Search among 12 crystals of space group P-6m2 for an elastic constant C12 of 53.5 GPa, tolerance 8.0 GPa. Method: PET-OMat-S in UPET, one candidate per run. Earlier calculations give the volume per atom of each candidate:

| candidate | volume per atom (Å³) |
|---|---|
| ZrHf3 | 22.6 |
| Cr4AlGeC2 | 11.2 |
| Zr2NCl | 15.4 |
| Pt3Ru3W2 | 14.8 |
| Ba3Te2Se | 42.1 |
| NbRu4MoC6 | 10.2 |
| Tl3BrCl2 | 35.9 |
| W3MoN4 | 10.3 |
| Ti4AlInC2 | 14.6 |
| Fe5Ni | 10.4 |
| CoCuRu2 | 12.7 |
| Ta2WMoN4 | 10.6 |

For crystals of space group P-6m2, earlier results show a trend: those with a larger volume per atom mostly have a lower elastic constant C12. The search uses this. Run 1 is Ba3Te2Se. The elastic constant C12 comes out at 20.5 GPa. Too low, so we look for a smaller volume per atom. Tl3BrCl2 has 35.9 Å³. It gives 14.9 GPa. The result for Tl3BrCl2 moved away from the target, against the rule of thumb. The volume per atom does not decide alone. The search continues. Since the value is too low, we move to a smaller volume per atom and calculate ZrHf3 (22.6 Å³), which yields 60.7 GPa. This is the crystal that was looked for. The search ends after three runs.